Locating a chosen electron affinity among films with (110) faces

The goal is a crystal with an electron affinity of 1.2 eV, within 0.1 eV. The candidates are 8 films with (110) faces. We compute them one after another with PBE+D3(BJ) in GPAW 26.7.0. The geometries come from an earlier relaxation with LDA.

For each candidate, the band gap is known from previous calculations. These values are shown below.

```
candidate      crystal structure                    film  band gap (eV)
BeSe(110)            zinc blende                   3.6 Å           4.86
GaSb(110)            zinc blende                  10.7 Å           0.49
SiS2(110)                  I-42d                   9.5 Å           2.36
Si2N2O(110)               Cmc2_1                   9.3 Å           3.71
SiO2(110)                 rutile                   5.9 Å           4.16
ZnSnP2(110)                I-42d                   7.9 Å           0.65
MgO(110)                       –  8 Å, Mg at the surface           2.84
Mg3Cd2O5(110)                  –  8 Å, Cd at the surface           0.92
```

Earlier results for films with (110) faces show that a larger band gap mostly goes with a smaller electron affinity. This trend guides the choice of candidates.

Our first candidate, Si2N2O(110), yields 2.7 eV.

Since the value is above the target, we try BeSe(110), with a larger band gap of 4.86 eV. This gives 1.2 eV.

With this result inside the tolerance, the search identifies this crystal and stops.